For ZnCoO3 (R-3), we look for the strain along [0001] under uniaxial stress giving a transverse strain of 0.24 %, accepting results within 0.03 %. The calculations use MACE-MPA-0 in MACE 0.3.16. Runs are possible at -1, -0.5, +0.5 and +1 % and at no other setting.

We start at +0.5 %, which gives -0.13 %. Because a crystal that is stretched in one direction usually shrinks across it and the current value is too low, the workflow selects -0.5 % as the next setting. It returns 0.12 %. A linear estimate from the last two results puts the target at roughly -0.98 %, so the next run is at -1 %. It gives 0.25 %. With this value inside the tolerance, the workflow finishes.